## Search among crystals that contain boron for a given maximum zone-centre phonon frequency without LO shift

Task: among 11 crystals that contain boron, find one with a maximum zone-centre phonon frequency without LO shift of 571.99 cm⁻¹, within 20.00 cm⁻¹. Method: LDA. Program: CP2K. One candidate per run.

Known values of volume per atom from earlier calculations are given in the table for each candidate.

| candidate | structure | volume per atom (Å³) |
|---|---|---|
| ScBP2 | P3m1 | 15.34 |
| AlBSbAs | P3m1 | 20.07 |
| ScBAs2 | P3m1 | 17.30 |
| ScBSb2 | P3m1 | 21.95 |
| BSbN2 | P-3m1 | 13.72 |
| Sc2BN3 | P-3m1 | 8.98 |
| InBP2 | P-4m2 | 17.25 |
| Sc2BC2 | I4/mmm | 11.21 |
| InBP2 | R3m | 17.55 |
| B3SbAsP | P3m1 | 13.98 |
| BN | wurtzite | 5.77 |

Guide for the search: in earlier results for crystals that contain boron, the maximum zone-centre phonon frequency without LO shift is mostly lower where the volume per atom is larger.

Start with B3SbAsP. The run gives 771.72 cm⁻¹. Above the target. Next candidate: ScBAs2, with a larger volume per atom of 17.30 Å³. Result: 635.81 cm⁻¹. A linear estimate places the target near a volume per atom of 18.86 Å³. The next candidate is AlBSbAs (20.07 Å³), the closest of those remaining, with a result of 558.13 cm⁻¹. It meets the target of 571.99 cm⁻¹ within the tolerance. The search stops after three runs.